Among 13 films that contain sulfur, a crystal is sought whose ionisation energy equals 6.2 eV, within 0.1 eV. Each candidate is calculated in turn with PBE in Quantum ESPRESSO.

The following table lists the band gap of each candidate, known from earlier calculations.

```
candidate	crystal structure	film	band gap (eV)
Pb5SeS4(100)	C2/m	6.2 Å	0.73
Cd4Se3S(010)	Cm	6.5 Å	1.75
SnPb2S3(010)	P2_1/m	8.4 Å	1.38
MgZn4SeS4(11-20)	R3m	7.8 Å	2.55
ZnS(10-10)	P6_3mc	16.7 Å	1.81
Sn5Se3S2(11-20)	R-3m	8.4 Å	0.91
TlBiSeS(100)	C2/m	7.5 Å	0.94
CdHgSeS(11-20)	P3m1	8.6 Å	1.16
SnS2(110)	Fd-3m	5.3 Å	1.15
Zn4SeS3(010)	Cm	7.8 Å	2.26
Li2ScBiS4(010)	C2/m	5.7 Å	0.78
CdZnS2(11-20)	P3m1	8.0 Å	2.09
CaMg2Sn2S5(100)	I4/mmm	4.0 Å	2.16
```

For films that contain sulfur, earlier results indicate that the ionisation energy is mostly higher where the band gap is larger. This trend guides the choice.

The search starts with TlBiSeS(100), whose ionisation energy is found to be 4.4 eV. This is too low, so a crystal with a larger band gap comes next: Zn4SeS3(010), whose band gap is 2.26 eV. It gives 6.0 eV. According to a linear estimate from the last two results, the target corresponds to a band gap of about 2.42 eV. The nearest remaining candidate is MgZn4SeS4(11-20), at 2.55 eV, which yields 6.2 eV. Since its value falls within the tolerance, this crystal is the one sought.